At which share of Pb replaced by Sn does the lattice parameter a of CsPbBr3 (cubic perovskite) come to 5.7575 Å, within 0.0050 Å? This is answered with calculations using PBEsol in VASP 6.6.1. At settings other than 0, 33.3, 66.7 and 100 %, no runs could be done.

The first run, at 66.7 %, gives 5.7981 Å.

This lies above the target. To find out which way to go, a second run is made at 0 %, and it gives 5.8703 Å.

This moved away from the target, so we go to the other side, to 100 %, which gives 5.7608 Å.

This is within the tolerance, so the search ended after three runs.